Using GPAW 26.7.0 with HSE06@PBE, I looked for the biaxial strain in the (100) plane at which the band gap of Sb4Te5Se (Cm) came to 0.46 eV, allowing a deviation of 0.01 eV. The structures were not relaxed in these runs, as that had already been done with r2SCAN+D3(BJ). I was limited to runs at 0, +1, +2 and +3 %, so no intermediate settings were tried.

The first run, at 0 %, gave 0.34 eV. The result from the first run, made at an end setting, was too low. Because no setting existed past that end, the search could only continue in one direction, and +2 % gave 0.44 eV. Still not far enough, though the direction was right, so I continued to +3 %. That gave 0.46 eV. Since that was close enough to 0.46 eV, no further runs were needed.